The aim is to find, among 10 crystals that contain gallium, a crystal whose effective hole mass is 0.251 mₑ, to within 0.020 mₑ. Candidates are calculated one after the other using RPBE in SIESTA 5.4.2. Here are the candidates together with their minimum direct gap, as found in earlier calculations.

```
candidate        minimum direct gap (eV)
AlGaInP3 (P3m1)                     1.04
LaGa2BiO6 (R32)                     2.35
GaCuSeS (Cc)                        0.39
YAlGaN3 (Imm2)                      1.24
AlGaInN3 (Imm2)                     1.00
NbGaC2 (P6_3mc)                     0.75
AlGa5N6 (Cm)                        1.99
ScAlGaN3 (Imm2)                     2.02
AlGaO3 (R3m)                        2.70
ScGaO3 (R3m)                        1.86
```

As a guide, earlier results show that crystals that contain gallium with a larger minimum direct gap mostly have a larger effective hole mass.

The search starts with YAlGaN3, which gives 0.408 mₑ. That is above the target. Next comes AlGaInN3, with a smaller minimum direct gap of 1.00 eV, and it gives 0.555 mₑ. This does not follow the rule of thumb: AlGaInN3 moves away from the target. Other factors besides the minimum direct gap play a part, so more candidates are tried. To bring the value down, a crystal with a smaller minimum direct gap is needed. GaCuSeS, with a minimum direct gap of 0.39 eV, gives 0.255 mₑ. The result falls within the tolerance, so this crystal is the answer and no more candidates need checking.